## Finding the biaxial strain in the (001) plane that gives Sc2AlGaN4 (Cm) the wanted band gap

At which biaxial strain in the (001) plane does the band gap of Sc2AlGaN4 (Cm) reach 1.26 eV, within 0.01 eV? We answer this with calculations using PBE in VASP 6.6.1. We can only run the calculations at the following settings: -4.5, -3, -1.5 and 0 %. Values in between are not available.

The calculation at 0 % comes first and gives 1.02 eV. Here is what we know so far: the first run used the end of the range, and its value is too low. The remaining settings all lie on one side of it. Trying -3 % next, we get 1.10 eV. Since the last step helped but fell short, the next run goes further, to -4.5 %. It gives 1.26 eV. We have hit the target of 1.26 eV closely enough, so no more runs are needed. In total the search took three runs.